**Target effective electron mass among crystals that contain gallium**

This page records a search among 13 crystals that contain gallium for an effective electron mass of 0.46 mₑ, within 0.02 mₑ. Each candidate is calculated in turn with PBE in VASP 6.6.1.

For reference, band gap is listed below for all candidates, taken from calculations made earlier.

| candidate | structure | band gap (eV) |
|---|---|---|
| Ga6As5P | Cm | 0.4 |
| Ga6P5N | C222 | 0.8 |
| ScAl3Ga2N6 | P3m1 | 2.7 |
| Al4GaInN6 | Pm | 2.0 |
| Al5GaSb2As4 | P1 | 0.9 |
| Sr3GaPO7 | P6_3mc | 3.0 |
| GaP | R-3m | 0.8 |
| Ga4SeS5 | P1 | 1.4 |
| Ga3In5O12 | P1 | 1.1 |
| Y2Sc2GaN5 | R3m | 0.4 |
| La2AlGaO6 | R-3 | 4.3 |
| Al3Ga4InO12 | P-3m1 | 2.2 |
| Y3AlGa3InN8 | Pm | 1.1 |

Earlier results for crystals that contain gallium show that those with a larger band gap mostly have a larger effective electron mass. This was used to guide the choice of candidates.

A first calculation for ScAl3Ga2N6 yields 0.26 mₑ. The result is below the target. Sr3GaPO7, whose band gap is larger (3.0 eV), is calculated next, and 0.46 mₑ is obtained. With this, the sought crystal is found, and no further candidates were calculated.